# Finding a crystal with a target mean nearest-neighbour distance among crystals that contain germanium

Among 12 crystals that contain germanium, I look for a mean nearest-neighbour distance of 2.12 Å within 0.03 Å. Each candidate is calculated in turn with GFN1-xTB in tblite. Below, the candidates are listed with their mean atomic mass, which is already known.

| candidate | mean atomic mass (u) |
|---|---|
| TaSi3Ge3C (Pmm2) | 61.9 |
| Si3Ge2Sn3 (R3m) | 73.2 |
| Ge6SnPb (P3m1) | 95.2 |
| Si3Ge5Sn2 (R3m) | 68.5 |
| Si5Ge5SnC (Pm) | 52.9 |
| Ge5Sn3 (R3m) | 89.9 |
| Si2GeSn (Pm) | 61.9 |
| GeSiC2 (P31m) | 31.2 |
| Ge5C (I-4m2) | 62.5 |
| Ge11Sn (P3m1) | 76.5 |
| SiGeC14 (Imm2) | 16.8 |
| NbSi3Ge2C2 (Cm) | 43.3 |

For crystals that contain germanium, earlier results indicate that the mean nearest-neighbour distance is mostly larger where the mean atomic mass is higher. This guides my choice.

Ge5C is calculated first and gives 2.33 Å. With the result above the target, I move to NbSi3Ge2C2, whose mean atomic mass of 43.3 u is lower. The calculation gives 2.10 Å. I therefore take this crystal as the one I was looking for, since its result meets the target within the tolerance. In total I made two runs.